A target minimum direct gap among crystals that contain mercury

This record follows a search through 10 crystals that contain mercury for a minimum direct gap of 1.68 eV, within 0.07 eV. Each candidate is calculated in turn with PBE+D3(BJ), using VASP. The table below lists the formation energy of each candidate, taken from earlier calculations.

```
candidate    structure  formation energy (eV/atom)
CdHg3Cl8         P-42m                       -0.76
CdHgS2            P3m1                       -0.43
HgSO4            F-43m                       -0.86
HgBiO2            C2/m                       -0.80
ZnHg2Se3            C2                       -0.28
HgSbS3             P-1                       -0.07
HgPbTeSe        P6_3mc                       -0.08
CdHgBr4          P-4m2                       -0.81
Hg3Bi2S2Cl8       C2/m                       -0.83
ZnHgCl4          P-4m2                       -0.91
```

Among crystals that contain mercury, a higher formation energy has mostly gone with a smaller minimum direct gap in earlier results. We use this to pick the next candidate.

First we calculate Hg3Bi2S2Cl8, which gives 3.00 eV. The result lies above the target, so the search moves to a higher formation energy. ZnHg2Se3, at -0.28 eV/atom, gives 0.85 eV. From a linear estimate based on the last two results, the target should lie at a formation energy of roughly -0.49 eV/atom. We take CdHgS2, whose formation energy of -0.43 eV/atom is nearest, and get 0.24 eV. The result for CdHgS2 moved away from the target, against the rule of thumb, so the formation energy is not all that counts. The search continues. Since the value falls short of the target, CdHgBr4 was taken next because of its lower formation energy of -0.81 eV/atom. The result is 1.70 eV. This crystal is the one the search was for. It took four runs to find it.